This search targets a volume per atom of 17.811 Å³, within 0.070 Å³, for W2MoS6 (Cm). The variable is the biaxial strain in the (001) plane, and PBE+D3(BJ) calculations in VASP 6.6.1 supply each value. Only the settings -1.2, 0, +1.2 and +2.4 % enter the calculations, so the answer must come from among them.

The search starts at 0 %, where the result is 17.305 Å³. The current result is too low, and stretching a crystal usually gives it more volume. The next run therefore uses +1.2 % and yields 17.665 Å³. The direction is right, but the step falls short. At +2.4 %, further along, we obtain 18.028 Å³. Neither +1.2 % nor +2.4 % brings the result within the tolerance, although the target of 17.811 Å³ lies between their values. The search therefore reports +1.2 % as the closest, with 17.665 Å³, and estimates from a straight line between the two that the target lies at about +1.7 %.